This brief records a search for the biaxial strain in the (0001) plane that brings the band gap of MoTeSe (R3m) to 0.801 eV, to within 0.010 eV, using optB86b-vdW as implemented in VASP. Calculations are available only at the following settings: -2.4, -1.2, 0, +1.2 and +2.4 %.

A first calculation is made at 0 %, with the result 0.688 eV. Since the value is too low and the direction is not yet known, +2.4 % is tried next. The result is 0.506 eV. On a linear estimate from the last two runs, about −1.5 % is required. The run at −1.2 %, closest to this, gives 0.739 eV. A straight line through the last two runs reaches the target at about −2.2 %. The nearest available setting, −2.4 %, gives 0.805 eV. The target of 0.801 eV is met at −2.4 %, with 0.805 eV. The search took four runs.

All runs are summarised in the following table in chronological order.

| strain (%) | band gap (eV) |
|---|---|
| 0 | 0.688 |
| 2.4 | 0.506 |
| −1.2 | 0.739 |
| −2.4 | 0.805 |